Calculations with PBEsol in VASP 6.6.1, one candidate at a time, are to find which of 16 crystals that contain rubidium has a band gap of 3.7 eV within 0.2 eV.

Earlier calculations give the formation energy of each candidate, as listed in the table below.

<table>
<tr><th>candidate</th><th>structure</th><th>formation energy (eV/atom)</th></tr>
<tr><td>Rb2GeSnBr6</td><td>P4/mmm</td><td>-1.23</td></tr>
<tr><td>Rb2K2Br2O</td><td>I4/mmm</td><td>-1.54</td></tr>
<tr><td>Rb2Pb2IBr2Cl3</td><td>Pmm2</td><td>-1.36</td></tr>
<tr><td>CsRbNa2Be2F8</td><td>P3</td><td>-3.03</td></tr>
<tr><td>RbYBr2Cl2</td><td>R3m</td><td>-2.06</td></tr>
<tr><td>CsRbSnCl6</td><td>F-43m</td><td>-1.57</td></tr>
<tr><td>Rb2InAgBr3Cl3</td><td>Fmm2</td><td>-1.31</td></tr>
<tr><td>Rb5PI2</td><td>P4/mmm</td><td>-0.74</td></tr>
<tr><td>Rb2LiRhF6</td><td>P-3m1</td><td>-2.40</td></tr>
<tr><td>RbKInCuCl6</td><td>F-43m</td><td>-1.36</td></tr>
<tr><td>RbAuTe</td><td>Pmma</td><td>-0.62</td></tr>
<tr><td>RbFe2Bi2</td><td>I4/mmm</td><td>0.10</td></tr>
<tr><td>CsRbNi2Cl6</td><td>P-6m2</td><td>-1.24</td></tr>
<tr><td>Rb3KTa4O12</td><td>Cm</td><td>-2.70</td></tr>
<tr><td>CsRbSnF6</td><td>P-3m1</td><td>-2.77</td></tr>
<tr><td>RbBr</td><td>zinc blende</td><td>-1.75</td></tr>
</table>

For crystals that contain rubidium, earlier results show that a higher formation energy mostly goes with a smaller band gap, and this guides the choice. Starting with RbKInCuCl6, the result is 0.0 eV. The result is too low, which points to a lower formation energy. The next candidate is therefore CsRbSnF6, with a formation energy of -2.77 eV/atom, and it gives 5.4 eV. A straight line through the last two results puts the target at a formation energy of about -2.33 eV/atom. Of the crystals left, Rb2LiRhF6 comes nearest, at -2.40 eV/atom, and gives 2.2 eV. A linear estimate from the last two results places the target near a formation energy of -2.57 eV/atom. The closest remaining candidate is Rb3KTa4O12 (-2.70 eV/atom), which gives 3.6 eV. This is the crystal in question, and no further candidates need be examined.